Candidates with a given effective hole mass from crystals of space group R3m that contain carbon

This section looks for a crystal among 12 crystals of space group R3m that contain carbon whose effective hole mass is 0.441 mₑ, within 0.090 mₑ. Candidates are calculated one after another with PBEsol in Quantum ESPRESSO. Earlier calculations give the band gap for every candidate, as listed here.

| candidate | band gap (eV) |
|---|---|
| Si7GeC8 | 1.432 |
| NaPCO | 2.620 |
| TiSi3C4 | 1.143 |
| HfSi3C4 | 1.249 |
| TiSiC2 | 1.224 |
| BaCO3 | 4.520 |
| NaCNO | 4.397 |
| AlInTeC | 0.545 |
| Si6GeC7 | 1.428 |
| ZrSi3C4 | 1.058 |
| CuTeCN | 1.291 |
| SnC | 0.876 |

Within crystals of space group R3m that contain carbon, earlier results point to a larger effective hole mass for those with a larger band gap, in most cases. This serves as a guide in the search.

For TiSiC2, the first candidate, the result is 1.373 mₑ. Since the value is above the target, a candidate with a smaller band gap is chosen: AlInTeC, at 0.545 eV. Its result is 0.183 mₑ. Following a straight line through the previous two results, a band gap of about 0.692 eV should hit the target. The candidate nearest to that is SnC (0.876 eV), giving 0.222 mₑ. That is too low, so a crystal with a larger band gap comes next: TiSi3C4, with 1.143 eV. It gives 0.735 mₑ. By a linear estimate from the last two results, the target corresponds to a band gap of about 0.990 eV. Among those left, ZrSi3C4 is nearest with 1.058 eV. It gives 0.691 mₑ. After five runs, the search ends without a match. Judging from the computed results and the search rule, the band gap of the wanted crystal is expected to lie between 0.876 eV and 1.058 eV. No remaining candidate has a band gap in that interval. The closest result was that of SnC, with 0.222 mₑ.